Which of 14 films that contain strontium has an ionisation energy of 5.126 eV, within 0.090 eV, is determined by calculating the ionisation energy of one candidate at a time with PBE in GPAW. The band gap of each candidate is known from earlier calculations and is listed below.

| candidate | crystal structure | film | band gap (eV) |
|---|---|---|---|
| SrSnSe2(11-20) | R-3m | 4.4 Å | 2.05 |
| Sr2H3I(11-20) | P-3m1 | 10.6 Å | 2.38 |
| SrTe(110) | rock salt | 4.8 Å | 2.26 |
| BaSrZrHfO6(100) | I-4 | 11.7 Å | 3.64 |
| Sr2MgB2O6(100) | C2/m | 12.0 Å | 3.27 |
| BaSrCl4(110) | – | 10 Å, Sr at the surface | 4.56 |
| SrS(110) | rock salt | 16.9 Å | 2.15 |
| SrMoGeO6(11-20) | P312 | 5.2 Å | 2.51 |
| SrCaH4(100) | Pmn2_1 | 3.7 Å | 3.37 |
| BaSrF4(11-20) | R-3m | 6.5 Å | 5.18 |
| Sr2TiSnO6(100) | I4/m | 5.6 Å | 2.94 |
| SrCaBr4(11-20) | R-3m | 10.4 Å | 3.73 |
| SrCaTeS(11-20) | R3m | 11.0 Å | 1.67 |
| SrTiO3(100) | I4/mcm | 5.6 Å | 3.08 |

Earlier results show that for films that contain strontium the ionisation energy is mostly higher when the band gap is larger. The choice of candidates follows this trend.

Starting with Sr2MgB2O6(100), the calculated ionisation energy is 4.397 eV. As the result lies below the target, SrCaBr4(11-20) is chosen next for its larger band gap of 3.73 eV. It yields 5.969 eV. From the last two results, a linear estimate locates the target at a band gap of about 3.48 eV. SrCaH4(100), at 3.37 eV, is the closest candidate left and gives 5.087 eV. This meets the target within the tolerance, and the crystal sought is thus identified.